# Setting share of Zr replaced by Sc so that ZrN (rock salt) has the wanted volume per atom

Question: at which share of Zr replaced by Sc does the volume per atom of ZrN (rock salt) reach 11.490 Å³, within 0.030 Å³? Answered with PBEsol calculations in VASP. Only the settings 0, 25, 50, 75 and 100 % are open for runs.

Run 1 at 75 % yields 11.310 Å³.

The value is below the target, and the direction is not yet known. Second run at 100 % gives 11.183 Å³.

Drawing a straight line through the last two results gives about 40 %. 50 % is the nearest setting and yields 11.474 Å³.

This is within the tolerance, so the search ends.